This search looks for the pressure that gives Pb2TeS (P4/nmm) a lattice parameter c of 12.36 Å, with a tolerance of 0.02 Å. All runs use r2SCAN in GPAW. Runs are available only at 0, 1.5, 3 and 4.5 GPa.

The run at 0 GPa comes first and gives 12.48 Å. It is known that pressure usually shortens the lattice parameters. The value so far being too high, 3 GPa was chosen next and gave 12.26 Å. A linear estimate points to roughly 1.6 GPa, so the next run is at the nearest setting, 1.5 GPa. It gives 12.36 Å. This lies within the tolerance of the target, so the search ends.

The runs described above are collected below in chronological order.

| pressure (GPa) | c (Å) |
|---|---|
| 0 | 12.48 |
| 3 | 12.26 |
| 1.5 | 12.36 |